Picking out one of the crystals that contain aluminium by its Young's modulus

Out of 13 crystals that contain aluminium, which one has a Young's modulus of 244.46 GPa within 6.00 GPa? Candidates are calculated one at a time with r2SCAN in the unnamed plane-wave code to answer this. Here are the values of mean nearest-neighbour distance for the candidates, all from earlier calculations:

| candidate | structure | mean nearest-neighbour distance (Å) |
|---|---|---|
| ScAl3Ga2N6 | P3m1 | 1.918 |
| GaAlP2 | P-4m2 | 2.367 |
| Al3Ga3SbAs5 | P3m1 | 2.468 |
| LaAl2 | cubic Laves | 3.041 |
| Al3GaIn2As6 | P3m1 | 2.487 |
| AlGa2In3As6 | P31m | 2.505 |
| ScAlIn2O6 | P-6m2 | 2.001 |
| AlInAsP | P3m1 | 2.479 |
| Al2B4Sb2As3P | Cm | 2.176 |
| ScAl2GaO6 | R3 | 1.897 |
| AlGaInN3 | P6_3mc | 1.943 |
| Al2GaInB2Sb6 | C2 | 2.527 |
| HfZn3AlGa2 | C2/m | 2.749 |

For crystals that contain aluminium, earlier results show that the Young's modulus is mostly lower where the mean nearest-neighbour distance is larger, so the search follows that trend.

1. The search begins with AlGaInN3, for which the Young's modulus is 228.79 GPa.
2. Being too low, this calls for a candidate with a mean nearest-neighbour distance that is smaller. ScAl2GaO6, at 1.897 Å, gives 287.68 GPa.
3. The result is too high, so a crystal whose mean nearest-neighbour distance is larger comes next. That is ScAl3Ga2N6 (1.918 Å), which gives 241.54 GPa.

That matches the target of 244.46 GPa, and the search ends after three runs.